Searching crystals of three elements for a chosen density

Here is our question. Which of 11 crystals of three elements has a density of 2.498 g/cm³, within 0.100 g/cm³? We calculate the density for one candidate at a time, using rev-vdW-DF2 in VASP 6.6.1.

Here are the candidates with their mean atomic mass. These values are known in advance.

| candidate | structure | mean atomic mass (u) |
|---|---|---|
| La2GeCl2 | R-3m | 84 |
| PTeF | P-6m2 | 59 |
| Ga2BiI | P-6m2 | 119 |
| ZnNiO4 | Amm2 | 31 |
| GaTlO2 | P4mm | 77 |
| Sn2Se3S | P2/m | 84 |
| MoSnTe4 | P2/m | 121 |
| Cd2TeSe | P4/nmm | 108 |
| MgZnBr4 | P2/m | 68 |
| Ge2SeS | Amm2 | 64 |
| AlB4N5 | Cm | 14 |

Earlier results for crystals of three elements show a trend. Those with a higher mean atomic mass mostly have a higher density. We use this to guide our choice.

1. The search starts at Sn2Se3S. There the density is 5.505 g/cm³.
2. The target is lower than this. We move to a crystal with a lower mean atomic mass. That is AlB4N5, at 14 u. The result is 2.518 g/cm³.

This crystal fits. The search is over.